Screening films that contain phosphorus for a prescribed electron affinity

We search 14 films that contain phosphorus for an electron affinity of 4.03 eV within 0.04 eV. The electron affinity of each candidate is calculated separately with HSE06@PBE in GPAW. The crystal structures had been relaxed beforehand with a different method, PBEsol. The band gap of each candidate is known from earlier calculations. The values are listed below.

| candidate | crystal structure | film | band gap (eV) |
|---|---|---|---|
| GaInP2(11-20) | R3m | 8.0 Å | 2.0 |
| Al6SbAs3P2(010) | Cm | 18.1 Å | 1.3 |
| RuP4(001) | P-1 | 18.6 Å | 1.1 |
| InB3P4C8(110) | – | 11 Å, In at the surface | 0.7 |
| GaIn2P3(100) | Imm2 | 8.1 Å | 2.0 |
| AgPS3(010) | C2/m | 13.5 Å | 2.6 |
| NaLaCd4P4(100) | P2/m | 7.0 Å | 1.7 |
| AlGa4As4P(010) | Cm | 7.9 Å | 1.7 |
| Ga5As2P3(110) | – | 10 Å, As at the surface | 1.4 |
| Ga5AsP4(010) | Cm | 5.8 Å | 1.0 |
| Al2Ga2AsP2Cl3(100) | – | 10 Å, As at the surface | 2.0 |
| Cd4AsPCl2(11-20) | – | 9 Å, As at the surface | 1.6 |
| AlIn4As2P3(010) | Cm | 6.2 Å | 1.1 |
| Ga4Sb2AsP(010) | Cm | 4.1 Å | 1.9 |

The choice of candidates is guided by earlier results for films that contain phosphorus. In these, the electron affinity is mostly smaller when the band gap is larger. For InB3P4C8(110), the first candidate, the electron affinity is 4.21 eV. Since the value is too high, Ga5AsP4(010) is taken next for its larger band gap of 1.0 eV. The result is 4.74 eV. The result for Ga5AsP4(010) moved away from the target, against the rule of thumb. The band gap is therefore not all that counts. Since the value is too high, NaLaCd4P4(100) is taken next for its larger band gap of 1.7 eV. The result is 2.91 eV. A linear estimate gives a band gap of about 1.3 eV. Among the remaining candidates, Al6SbAs3P2(010) comes closest at 1.3 eV. It gives 4.19 eV. Drawing a straight line through the last two results gives a band gap near 1.4 eV. Ga5As2P3(110), with a band gap of 1.4 eV, is the nearest candidate left and yields 4.00 eV. This crystal is the one that was sought. Its value matches the target of 4.03 eV within the tolerance.